The question is which of 11 crystals that contain zirconium has a refractive index of 2.08, to within 0.01. To answer it, we calculate the refractive index candidate by candidate, using PBEsol in the unnamed code.

From earlier calculations we already know the band gap of each candidate. Here they are:

```
candidate   structure  band gap (eV)
ZrGeO4         Pmn2_1            2.0
ZrSi7C8            Pm            1.5
Ba2ZrPbO6        I4/m            2.2
ZrHfSi2O8          Cm            4.2
NaZr2BiO6          R3            3.2
Ba2ZrSnO6       Fm-3m            4.2
ZrTiZn2O6          R3            3.1
BaSrZrSnO6   P4_2/mmc            4.4
Sr3ZrSn2O9       Pmm2            2.0
ZrHfO4          I-4m2            4.0
ZrO2           P2_1/c            3.6
```

For crystals that contain zirconium, a larger band gap mostly goes with a lower refractive index, as earlier results show. That helps us decide which candidate to try.

First we calculate ZrHfSi2O8 and get a refractive index of 1.96.

That is too low, so next we try a crystal with a smaller band gap: ZrO2, whose band gap is 3.6 eV. It gives 2.30.

If we draw a straight line through the last two results, the target falls at a band gap of about 4.0 eV. The closest remaining candidate is ZrHfO4 (4.0 eV), which gives 2.08.

So this is the crystal we were looking for, and the search stops here after three runs.